Our aim was to find a candidate among 13 crystals of space group P-6m2 that contain germanium with a Young's modulus within 6.0 GPa of 65.5 GPa. The calculations were done one crystal at a time in SevenNet with SevenNet-l3i5. Earlier calculations give us the mean nearest-neighbour distance of each candidate, listed in the following table.

| candidate | mean nearest-neighbour distance (Å) |
|---|---|
| AlCo4Ge | 2.37 |
| CoPd2RuGe2 | 2.52 |
| Mo2GeC | 2.32 |
| Ni4GeSn | 2.44 |
| Ni4Si3Ge3 | 2.37 |
| Sc2CoGeN4 | 1.99 |
| MgAu4Ge | 2.73 |
| La3ScGe3 | 2.99 |
| ZnCr4GeC2 | 2.14 |
| Pd4GePb | 2.68 |
| Ta4AlGeC2 | 2.34 |
| Ir6GePb | 2.73 |
| TiCo6SiGe5 | 2.39 |

Previous results for crystals of space group P-6m2 that contain germanium suggest that the mean nearest-neighbour distance and the Young's modulus tend to move in opposite directions: a larger mean nearest-neighbour distance mostly means a lower Young's modulus. We let this guide our choice.

First we calculated La3ScGe3: 58.4 GPa.

Since this is too low, the next candidate should have a smaller mean nearest-neighbour distance. We chose Ir6GePb (2.73 Å) and got 50.5 GPa.

The result for Ir6GePb is further from the target than before, which the rule of thumb did not predict. The mean nearest-neighbour distance is only part of the story, and the search goes on. Since the value was below the target, Pd4GePb was tried next, with a smaller mean nearest-neighbour distance of 2.68 Å. The result was 36.8 GPa.

Against our rule of thumb, Pd4GePb ends up further from the target. This shows that the mean nearest-neighbour distance is not the only thing that counts, so we continued the search. To raise the result, a candidate with a smaller mean nearest-neighbour distance is selected, namely CoPd2RuGe2 (2.52 Å). It yields 67.5 GPa.

So this is the crystal we were looking for.